Our task is to locate the biaxial strain in the (0001) plane that brings the phonon-limited electron mobility at 300 K in the strained plane of SrAlGeH (P3m1) to 216.7 cm²/(V s), within 5.0 cm²/(V s), by means of PBEsol calculations in Quantum ESPRESSO 7.5. For the mobility, the bands were fitted to HSE06 in VASP, and the electron–phonon couplings come from a GGA in Quantum ESPRESSO. The admissible settings for a run are -1, 0, +1 and +2 %. No other values can be treated.

A first calculation at 0 % gives a value of 236.2 cm²/(V s). The result lies above the target. To learn in which direction to move, we make a second run at +1 % and obtain 270.0 cm²/(V s). From a linear estimate based on the last two runs, the target should be reached at about -0.6 %. The run at -1 %, the nearest possible setting, gives 213.4 cm²/(V s). The result is within the tolerance, so the target of 216.7 cm²/(V s) is met and no further runs are needed.

The runs described above are collected in the following table, in the order in which they were carried out.

| strain (%) | phonon-limited electron mobility at 300 K in the strained plane (cm²/(V s)) |
|---|---|
| 0 | 236.2 |
| 1 | 270.0 |
| -1 | 213.4 |